This section determines the biaxial strain in its plane for which the minimum direct gap of In2SeS (single layer) is 1.466 eV within 0.020 eV. All runs use PBEsol in GPAW. Runs are available at -1.2, 0, +1.2 and +2.4 % and at no intermediate or further settings.

A first run at 0 % results in 1.879 eV. Too high a value was obtained. With only one run the direction is unknown, so a second one is done at -1.2 %. It gives 1.903 eV.

The value moved away from the target. The next run is therefore at +1.2 %, on the opposite side, and gives 1.671 eV. The straight line through the two most recent results crosses the target at about +3.3 %. At +2.4 %, the nearest setting available, the result is 1.474 eV. This meets the target within the tolerance. The search stops here, with four runs made in total.

The table below records each of the runs described above in the sequence in which they were carried out.

\begin{tabular}{lr}
\hline
strain (\%) & minimum direct gap (eV) \\
\hline
0 & 1.879 \\
-1.2 & 1.903 \\
1.2 & 1.671 \\
2.4 & 1.474 \\
\hline
\end{tabular}